Search over share of O replaced by N for a target lattice parameter b in Ta2O5 (Cmmm)

At which share of O replaced by N does the lattice parameter b of Ta2O5 (Cmmm) come to 13.017 Å, within 0.001 Å? This is determined by calculations with PBEsol in VASP 6.6.1. Calculations are restricted to the settings 0, 5, 10 and 20 %.

The initial calculation is made at 5 % and returns 13.020 Å. Since the value is too high and one run does not show the trend, the next run is at 10 %. Result: 13.033 Å.

The last step went the wrong way. The next run is on the other side, at 0 %, and gives 13.017 Å. This agrees with the target within tolerance, which ends the search.